Target: a substitution energy of −0.7 eV, within 0.1 eV, among 9 gold-doped crystals that contain silicon. Each candidate is calculated in turn with PBE in the unnamed code.

From earlier calculations, the change in volume per atom of each candidate is:

```
candidate   crystal structure                      defect  change in volume (%)
Ni2PdPtSi4                 Pm  Au-doped, cell of 32 atoms                 0.773
Ni5Pt3Si8                  Pm  Au-doped, cell of 32 atoms                 2.319
Co4NiSi10                C2/m  Au-doped, cell of 30 atoms                 3.381
MgHfSi2O7                  C2  Au-doped, cell of 44 atoms                 2.131
Co3Ni2Si10               C2/m  Au-doped, cell of 30 atoms                 3.464
ZrTi2PdSi4                 Pm  Au-doped, cell of 32 atoms                 0.877
SrAl2GaSi               P-3m1  Au-doped, cell of 40 atoms                 0.069
PdPt5Si3                   C2  Au-doped, cell of 36 atoms                 0.724
NiPdSi2                P2_1/m  Au-doped, cell of 32 atoms                 0.950
```

For gold-doped crystals that contain silicon, earlier results link a larger change in volume per atom to a higher substitution energy in most cases. The choice of candidates follows that trend.

Run 1: Au-doped NiPdSi2, with 1.3 eV. Next, Au-doped SrAl2GaSi, picked for its smaller change in volume per atom of 0.069 % because the last value was too high. It returns −0.7 eV. The crystal meets the requirement, so no further candidates are checked. Total: two runs.